Question: what biaxial strain in the (001) plane gives GaInAsP (Pmm2) a mean nearest-neighbour distance of 2.4715 Å, within 0.0010 Å? The runs below use PBE as implemented in VASP 6.6.1. Runs are available at -1.5, -0.75, 0, +0.75 and +1.5 % and at no other settings.

The first run, at 0 %, gives 2.4856 Å. The value so far is too high. Since stretching a crystal usually moves its atoms apart, I moved to -1.5 %, which gives 2.4708 Å. -1.5 % gives 2.4708 Å, which is close enough to 2.4715 Å. That completes the search in two runs.